Using GPAW and PBE, we sought the biaxial strain in the (0001) plane at which the band gap of MgCdSiGeO6 (R3) comes to 2.60 eV, with a tolerance of 0.02 eV. The possible settings are 0, +0.75, +1.5 and +2.25 %, and no others.

The run at 0 % comes first and gives 2.82 eV. Since the first run was already at an end of the range and came out too high, all remaining settings lie on one side. +0.75 % is next and gives 2.72 eV. From a straight line through the last two runs, the estimate is +1.65 %. The run at +1.5 %, nearest to it, gives 2.60 eV. That is within tolerance, so no further run is needed. The search took three runs.